Finding a target exciton binding energy among crystals of two elements

We look for an exciton binding energy of 0.88 eV, within 0.20 eV, among 12 crystals of two elements. Each candidate is calculated in turn with G0W0+BSE in VASP. The crystal structures were relaxed beforehand with r2SCAN+rVV10, a different method from the one used for these values. Here are the refractive indices at 589 nm with excitons of all candidates, taken from earlier calculations.

| candidate | refractive index at 589 nm, with excitons |
|---|---|
| Se2C (Pnma) | 2.14 |
| BN (P-6m2) | 2.13 |
| CO2 (rutile) | 1.49 |
| Se2C (Pna2_1) | 2.13 |
| CS2 (rutile) | 1.90 |
| Se2C (Pa-3) | 2.07 |
| CO2 (Pa-3) | 1.47 |
| CO2 (P4_2/mnm) | 1.48 |
| BN (zinc blende) | 2.15 |
| CO2 (Cmce) | 1.49 |
| Se2C (rutile) | 2.13 |
| GeH4 (C2/c) | 2.19 |

In previous results for crystals of two elements, the exciton binding energy is mostly smaller when the refractive index at 589 nm with excitons is higher. That trend guides which candidate to try.

The search begins with Se2C (Pa-3), whose exciton binding energy is 1.77 eV.

Above the target. Next is GeH4, with a refractive index at 589 nm with excitons of 2.19, which is higher. The calculation gives 0.58 eV.

A straight line through the last two results puts the target at a refractive index at 589 nm with excitons of about 2.16. Of the crystals left, BN (zinc blende) comes nearest, at 2.15, and gives 0.37 eV.

BN (zinc blende) does not follow the rule of thumb: its result is further from the target. Other factors besides refractive index at 589 nm with excitons play a part, so we go on. Since the value lies below the target, we take BN (P-6m2), whose refractive index at 589 nm with excitons is lower at 2.13. Its result is 0.83 eV.

Since this lies within the tolerance, the search ends with this crystal.